# A crystal with a target electron affinity among sheets that contain tin

The target is an electron affinity of 5.656 eV, within 0.020 eV, among 8 sheets that contain tin. Each candidate's electron affinity is calculated in turn with LDA in SIESTA 5.4.2. The structures used here were relaxed beforehand with PBE+D3(BJ). For each candidate, the band gap is known from previous calculations:

```
candidate,form,band gap (eV)
HfSn2Se6,2 layers,0.169
Hf2TiSnS8,single layer,0.494
SnS2,2 layers,1.337
GeSn2Se6,single layer,0.450
Sn2PbO3,2 layers,0.986
SnSe2,2 layers,0.575
GeSn3Se7S,single layer,0.436
ZrHfSnSe6,single layer,0.347
```

For sheets that contain tin, earlier results show a smaller electron affinity mostly in those with a larger band gap. The search follows this.

For HfSn2Se6, the first candidate, the result is 5.866 eV. Since the value is too high, the next choice is ZrHfSnSe6, whose band gap is larger at 0.347 eV. The result is 5.687 eV. A linear estimate through the last two results puts the band gap at about 0.378 eV. The nearest remaining crystal, GeSn3Se7S at 0.436 eV, gives 5.670 eV. This crystal is the one being sought, so the search ends after three runs.